# BN (wurtzite): the share of N replaced by P that gives the wanted Debye temperature

For BN (wurtzite), the share of N replaced by P giving a Debye temperature of 1032.79 K (within 20.00 K) is determined by a series of PET-OMAD-S runs in UPET 0.3.1. No settings other than 0, 25, 50, 75 and 100 % were considered in the runs.

The search is started at 25 %, which gives 1414.87 K. The value is too high. Since one run does not show which way to go, a second run is made at 50 %, giving 1194.14 K. Linear estimation from the last two results gives about 68 %. At 75 %, the nearest setting available, 1041.00 K is obtained. This result lies within the tolerance, so no further runs are made.